### Finding the number of layers that gives AuBr (P4_2/ncm) a target minimum direct gap

The question is which number of layers brings the minimum direct gap of AuBr (P4_2/ncm) to 1.809 eV within 0.020 eV. I calculate this with rev-vdW-DF2 in VASP 6.6.1. Only the settings 1, 2, 3 and 4 layers can be calculated here.

My first run is at 3 layers and yields 1.479 eV. Too low so far. Since a single run does not fix the direction, I run at 4 layers as well and get 1.441 eV. The last step went the wrong way, so I go to 1 layer instead, which gives 1.817 eV. That is close enough to the target of 1.809 eV, and the search ends here.